This section searches 12 crystals that contain scandium for a crystal with a transverse speed of sound of 3.6 km/s, allowing a deviation of 0.1 km/s. Calculations with MACE-MPA-0 in MACE 0.3.16 are carried out for one candidate after another. Values of the volume per atom for the candidates are known from earlier calculations and are collected below.

\begin{tabular}{lr}
\hline
candidate & volume per atom (Å³) \\
\hline
ScTaO4 (I4\_1md) & 12.2 \\
Ba2Sc4ZrHfO12 (Pm) & 13.1 \\
ScGaBi2O6 (R3) & 13.5 \\
Sc3AlN4 (P-6m2) & 12.6 \\
ScBO3 (Pmmn) & 10.8 \\
MgScGaO4 (R3m) & 11.6 \\
YSc2Al2N5 (R-3m) & 10.9 \\
Sc5GaN6 (C2/m) & 11.2 \\
ScAlO3 (P3m1) & 11.7 \\
ScHfAlGa (Imma) & 18.6 \\
ScCrO3 (R32) & 11.1 \\
Ba2ScBiO6 (Fm-3m) & 15.3 \\
\hline
\end{tabular}

Among crystals that contain scandium, a larger volume per atom has mostly gone with a lower transverse speed of sound in earlier results, and the search makes use of this.

1. For the first candidate, Ba2ScBiO6, the calculated transverse speed of sound is 3.3 km/s.
2. This is too low, so the next candidate should have a smaller volume per atom: Ba2Sc4ZrHfO12, with 13.1 Å³. It gives 3.3 km/s.
3. Because the last result is too low, the search moves to a crystal with a smaller volume per atom, namely ScTaO4 (12.2 Å³). The result is 3.6 km/s.

Since this result is within the tolerance of the target value, the search among the candidates is complete.